The task in this exercise is to find the strain along [0001] under uniaxial stress that brings the uniaxial stress of Zr3Hf4N7 (R-3m) to -2.865 GPa, to within 0.300 GPa, using MACE-MPA-0 as implemented in MACE 0.3.16. Calculations are available only at the following settings: -1, -0.5, +0.5 and +1 %.

At -0.5 %, the first result is -1.368 GPa. Recall that more stretching needs more tensile stress. The value so far being too high, the next run takes -1 %, and the result is -2.764 GPa. Since this result is within the tolerance of the target, no further run is needed.